Pressure needed for a given mean nearest-neighbour distance in Ba2LaTaO6 (C2/m)

Ba2LaTaO6 (C2/m): the pressure that gives a mean nearest-neighbour distance of 2.174 Å within 0.002 Å is sought. Each run uses PBEsol in SIESTA. The available settings are 0, 2.5, 5 and 10 GPa, and no others can be run.

Starting at 5 GPa: 2.151 Å.

Current result: too low. Because pressure usually brings the atoms closer together, 0 GPa is the setting to try next. The run gives 2.174 Å. That meets the target of 2.174 Å within tolerance. Search closed after two runs.